**Searching crystals of space group C222 for a target mean nearest-neighbour distance**

We search 11 crystals of space group C222 for a mean nearest-neighbour distance of 2.5476 Å, with a tolerance of 0.0040 Å. Candidates are calculated one by one using PBEsol in GPAW 26.7.0. Below, the candidates are listed with their known mean atomic mass.

| candidate | mean atomic mass (u) |
|---|---|
| HfW2Si6 | 79.41 |
| Ta3Si4As2 | 89.45 |
| TiTa2Si6 | 64.25 |
| NiAuSn8 | 120.53 |
| Al8Cu2AgAu | 53.98 |
| Ti3VSi8 | 34.94 |
| Al8NiRhIr2 | 63.49 |
| Ta3Si2Ge4 | 98.84 |
| In3As2P | 87.55 |
| TiC2O6 | 18.65 |
| Si11Sn | 35.64 |

The search is guided by earlier results for crystals of space group C222: where the mean atomic mass is higher, the mean nearest-neighbour distance is mostly larger too. For Ta3Si4As2, the first candidate, the calculation gives 2.5682 Å. The value is too high. In3As2P, with a lower mean atomic mass of 87.55 u, comes next and gives 2.5810 Å. The result for In3As2P moved away from the target, against the rule of thumb. The mean atomic mass is therefore not all that counts, and the search goes on. We need a lower value and therefore a lower mean atomic mass. The next candidate, HfW2Si6 (79.41 u), yields 2.5500 Å. This crystal is the one that was looked for, and the search ends.